# Identifying a crystal of specified band gap among crystals of four elements

Among 12 crystals of four elements, one with a band gap within 0.1 eV of 0.6 eV is sought. Calculations are performed with r2SCAN in VASP for a single candidate at a time. The geometries were taken from an earlier relaxation with PBE. The candidates are listed below together with their mean atomic mass, which is known beforehand.

```
candidate    structure  mean atomic mass (u)
NaLaSn2O6        Fm-3m                    50
Al4Ga3As6P          Cm                    57
BaSrAl7Ga           Cm                    48
SiPbB2O6           R-3                    35
Ca6SbPCl6       P4/mmm                    43
Rb4AuIrC4        P-3m1                    78
Ge3PbSe3S          R3m                    87
BaMn2CdO6        P-6m2                    46
La2AlPtPb2        Imm2                   152
ScTaGePb3           C2                   153
Al6Cd4SO12       I-43m                    36
HfTi4Nb5Si6       Amm2                    63
```

For crystals of four elements, earlier results indicate that the band gap is mostly smaller where the mean atomic mass is higher. This trend is used to choose the next candidate.

The first calculation, for Ca6SbPCl6, gives 2.1 eV.

This is too high, so a crystal with a higher mean atomic mass is taken next. The choice is Ge3PbSe3S, with a mean atomic mass of 87 u, and it gives 0.6 eV.

The search among the crystals is therefore complete, with this crystal meeting the target of 0.6 eV.